Sought: the biaxial strain in the (010) plane that brings the in-plane stress of ZrWMo2N4 (P2/m) to 6.85 GPa, within 1.00 GPa. Each run uses PBEsol in VASP. Only the settings -2, -1, +1 and +2 % are available for calculation, and no values in between can be run.

First, −2 %: the run gives −14.00 GPa.

It is known that more stretching needs more tensile stress. Because the current value is too low, the next run used −1 % and obtained −7.00 GPa.

A linear estimate puts the target at roughly +1.0 %, so the next run is at +1 %, the closest setting. It gives 6.90 GPa.

Since the result is within the tolerance, the search ends.